### A target effective hole mass among crystals of space group R3m

This search looks through 10 crystals of space group R3m for an effective hole mass of 0.29 mₑ, within 0.03 mₑ. I ran PBEsol calculations in VASP 6.6.1 for one candidate after another. The minimum direct gap of each candidate is known from earlier calculations and is listed below.

```
candidate,minimum direct gap (eV)
AlCdPS,1.79
WSiSn2O8,2.06
HfSnO3,2.62
MgBe3HgS5,1.37
ScAgSe2,1.35
KYBr2Cl2,4.08
Al4CdAs4S,1.44
BaSnNCl,1.60
AlGa4As3P2,0.87
Zn3Be2TeS4,1.38
```

Earlier results for crystals of space group R3m show that those with a larger minimum direct gap mostly have a larger effective hole mass. I use this to guide the choice.

My first calculation was for MgBe3HgS5. It gave 0.75 mₑ. Since the value exceeds the target, I took AlGa4As3P2, whose minimum direct gap is smaller at 0.87 eV. The result was 0.16 mₑ. A straight line through the last two results puts the target at a minimum direct gap of about 0.98 eV. Of the remaining candidates, ScAgSe2 comes nearest (1.35 eV), and it gave 0.29 mₑ. That matches the target of 0.29 mₑ within the tolerance, so this is the crystal I was after.